The aim is to find the biaxial strain in the plane normal to [001] that brings the pressure of Ir (fcc) to 11 GPa within 1 GPa. We calculate this with LDA in the unnamed plane-wave code. We compute this quantity only at -3, -2.5, -2, -1, -0.5, +0.5, +1, +1.5, +2, +2.5 and +3 %.

Starting at +0.5 %, we obtain a value of -2 GPa. With the current value too low, we turn to -1 %, because stretching a crystal lowers the pressure in it. This run yields 5 GPa. Drawing a straight line through the two latest results places the target at about -2.29 %. At the nearest setting, -2.5 %, we find 14 GPa. The straight line through the two most recent points crosses the target at roughly -2.00 %. Running at -2 %, as close as the settings allow, gives 11 GPa. With this value inside the tolerance around the target of 11 GPa, the search concludes.

We summarize all of these runs below, in the order in which they were made.

```
strain (%)  pressure (GPa)
0.5                     -2
-1                       5
-2.5                    14
-2                      11
```